Among 14 crystals that contain gallium, a crystal with a volume per atom of 12.9 Å³, within 0.6 Å³, was sought by calculating the volume per atom of one candidate after another with LDA in GPAW.

Each candidate's mean atomic mass, which is known in advance, appears in the following table.

| candidate | structure | mean atomic mass (u) |
|---|---|---|
| Ga3AlAs4 | Cm | 67.0 |
| ScAlGaN3 | P3m1 | 30.6 |
| Ga4AsP3 | Amm2 | 55.8 |
| LuGaO3 | P6_3/mmc | 58.5 |
| Ga2SbAs3 | P3m1 | 81.0 |
| Ga2TlP3 | I-4m2 | 72.8 |
| GaInAsP | R3m | 72.6 |
| ScGaO3 | P6_3/mmc | 32.5 |
| GaSb | P4_2/mnm | 95.7 |
| AlGaAsP | Pmm2 | 50.7 |
| Al2GaPN2 | P3m1 | 30.4 |
| AlGa5PN5 | P3m1 | 39.7 |
| Ga2AsP | Ima2 | 61.3 |
| YTi2Ga4 | I4/mmm | 66.2 |

Earlier results for crystals that contain gallium show that those with a higher mean atomic mass mostly have a larger volume per atom, and this trend guided the choice. For Ga2SbAs3, the first crystal calculated, the volume per atom is 25.4 Å³. The value being too high, the search turns to AlGa5PN5, which has a lower mean atomic mass (39.7 u). Its calculated value is 12.5 Å³. This crystal is therefore the one that was sought, and the search ended there.